## A worked example: strain along [100] under uniaxial stress and the uniaxial stress of Sr2H2BrCl (P4mm)

For Sr2H2BrCl (P4mm), we look for the strain along [100] under uniaxial stress that gives a uniaxial stress of 0.87 GPa (within 0.09 GPa). Calculations with PET-MAD-S 1.6+D3(BJ) in UPET will tell us. The answer must come from the settings we can actually run. Those are -1.6, -0.8, +0.8 and +1.6 %, and only those.

We start at +0.8 %. The result is 0.44 GPa. So far the value is too low. Since more stretching needs more tensile stress, the search moves to +1.6 %. That run gives 0.88 GPa. This is within the tolerance, and the search ends. In total we made two runs.